Search over share of O replaced by S for NbO2 (Cm). Target maximum zone-centre vibration frequency: 562.05 cm⁻¹ ± 10.00 cm⁻¹. Method r2SCAN+D3(BJ), program unnamed. The grid of settings is fixed at 0, 25, 50, 75 and 100 %, so every run has to use one of these.

The starting run, at 100 %, yields 392.70 cm⁻¹. Run one sat at the edge of the available settings and came out too low. With one side left to search, 75 % is next. Result: 538.02 cm⁻¹. The step went the right way but too little. At 25 % the result is 691.89 cm⁻¹. Target bracketed by 25 % and 75 %. At 50 %, in between, the result is 568.02 cm⁻¹. The target is met within tolerance after four runs. No further runs.